# Which of the films that contain iron has the wanted net spin moment per atom

Which of these 11 films that contain iron has a net spin moment per atom of 1.902 μB, within 0.060 μB? The net spin moment per atom is calculated with PBEsol in Quantum ESPRESSO, one candidate at a time. Earlier calculations already give the density of states near the Fermi level for every candidate, as listed here.

```
candidate     crystal structure                    film  DOS within 0.2 eV of the Fermi level (states/eV per atom)
Mn2Fe3(001)                C2/m                  13.3 Å                                                      1.171
FeNi3(100)                 Pmmn                   8.0 Å                                                      1.044
Al2FeIr(110)            Heusler                   6.2 Å                                                      1.113
MnFe6(100)                 C2/m                   4.4 Å                                                      1.353
FeBiI(100)               Pmn2_1                   7.5 Å                                                      0.688
GaFe2N(100)                P2_1                  12.2 Å                                                      0.722
CrFe4(100)                 C2/m                  11.4 Å                                                      0.877
FePt(110)                P4/mmm                   5.7 Å                                                      0.995
FeCoB(110)                 Fmmm                   3.5 Å                                                      0.808
Fe2Mo7(111)                   –  8 Å, Fe at the surface                                                      0.712
FeSb(10-10)           NiAs type                  13.7 Å                                                      1.145
```

Among films that contain iron, a higher density of states near the Fermi level has mostly gone with a larger net spin moment per atom in earlier results. That is a useful guide for picking the next candidate.

A first calculation for Al2FeIr(110) yields a net spin moment per atom of 0.493 μB. The value falls short, so the search turns to Mn2Fe3(001), whose density of states near the Fermi level is higher at 1.171 states/eV per atom. Its result is 1.912 μB. So this is the crystal in question, and the search stops after two runs.